From 13 crystals of space group Pm, a crystal with a band gap of 1.540 eV, within 0.200 eV, was sought. Each candidate was calculated individually with HSE06 in VASP 6.6.1. Before the properties were calculated, each structure had been relaxed at the PBEsol level.

Known values of the mean atomic mass for all candidates were as follows.

| candidate | mean atomic mass (u) |
|---|---|
| Sc3GaIn2N6 | 43 |
| KCuH2O2 | 23 |
| Zn6Be2TeSeS6 | 51 |
| ZnCdCu4Si2Se8 | 70 |
| AlGa2InAs2P2 | 62 |
| ZrHf2GeO8 | 54 |
| Al4Ga2Sb3As3 | 70 |
| ZrHf2SnO8 | 58 |
| ZnSnTeSe | 98 |
| AlGaInSb3 | 96 |
| Ga3BSb2N2 | 61 |
| ZrHf2SiO8 | 50 |
| YScGa2N4 | 41 |

For crystals of space group Pm, previous results indicated that a higher mean atomic mass was mostly accompanied by a smaller band gap. This trend was used to choose the next candidate.

The first candidate was ZrHf2SiO8, for which the band gap came out as 5.645 eV.

The next candidate, ZnSnTeSe, was chosen for its higher mean atomic mass of 98 u, because the previous value was too high. It gave 0.160 eV.

The result was too low, so a crystal with a lower mean atomic mass was chosen next: ZnCdCu4Si2Se8, with a mean atomic mass of 70 u. It gave 1.637 eV.

This crystal met the requirement, and the search ended after three runs.